## Finding a target mean nearest-neighbour distance for Mg3ZnTe4 (P-43m) by varying the biaxial strain in the (111) plane

We want to find the biaxial strain in the (111) plane at which Mg3ZnTe4 (P-43m) has a mean nearest-neighbour distance of 2.7390 Å, allowing 0.0010 Å either way. Each run is a calculation with r2SCAN in the unnamed code. Runs are available at 0, +1.5, +3 and +4.5 % and at no other settings.

To begin, we try 0 %. The result is 2.7201 Å. It helps to recall that stretching a crystal usually moves its atoms apart. With the value too low, this points us toward +1.5 %, which gives 2.7299 Å.

A straight line through the last two runs reaches the target at about +2.9 %. The nearest available setting is +3 %, which gives 2.7395 Å. This result is close enough to the target, so the search stops after three runs.